This section searches 16 crystals of two elements for one whose Debye temperature is 191.62 K, within 10.00 K. Each candidate is calculated separately with MACE-MPA-0 in MACE. Known values of the mean atomic mass for all candidates are given in the table.

```
candidate   structure  mean atomic mass (u)
Si5Ge3          P-43m                    45
TiAl        NiAs type                    37
VRu3       Cu3Au type                    89
Zn3Au           P-6m2                    98
BaO2           I4/mmm                    56
Pd5Sn             R32                   108
NiCu3      Cu3Au type                    62
Ge7Pb            P3m1                    89
Ta3Te4         P6_3/m                   150
MnRh        CsCl type                    79
NiAu3      Cu3Au type                   162
WSi2           I4/mmm                    80
GeS               R3m                    52
CuAu7           Fm-3m                   180
SiSe2           I-42d                    62
ScS         rock salt                    39
```

Previous results for crystals of two elements show mean atomic mass and Debye temperature varying in opposite directions in most cases, those with a higher mean atomic mass having a lower Debye temperature. This was used to direct the search. The search begins with Pd5Sn, which gives 242.37 K. Since the result is too high, Ta3Te4 is chosen next for its higher mean atomic mass of 150 u. Its calculated value is 209.18 K. A linear estimate based on the two most recent results suggests a mean atomic mass near 172 u. Calculated next is CuAu7, the nearest remaining at 180 u, giving 148.33 K. By a straight line through the last two points, the target corresponds to a mean atomic mass of about 159 u. NiAu3, with 162 u, is the closest of the remaining crystals and gives 190.96 K. This crystal is therefore the one sought.